We ask at which biaxial strain in the (001) plane the volume per atom of ScN (rock salt) reaches 11.549 Å³, within 0.010 Å³, and answer this with calculations using r2SCAN in VASP. Runs are available at -0.5, 0, +0.5 and +1 % and at no other settings.

Starting at 0 %, we find 11.466 Å³. The current result is too low, and stretching a crystal usually gives it more volume. The next run therefore uses +1 % and yields 11.636 Å³. From the last two runs, a linear estimate gives about +0.49 %. The nearest setting we can use is +0.5 %, which yields 11.551 Å³. With this result inside the tolerance, the search concludes.